The aim was to find the biaxial strain in the (100) plane for which the in-plane stress of GaIn2AuP4 (Pmm2) equals -2.969 GPa within 0.300 GPa. All runs used PET-MAD-S 1.6 in UPET. Calculations are available only at the following settings: -2.4, -1.2, +1.2 and +2.4 %.

The first run, at +1.2 %, gives 1.256 GPa.

It is known that more stretching needs more tensile stress. As the value so far was too high, the search moved to -2.4 %, where the result was -2.920 GPa. This agrees with the target of -2.969 GPa within the tolerance, and the search ends after two runs.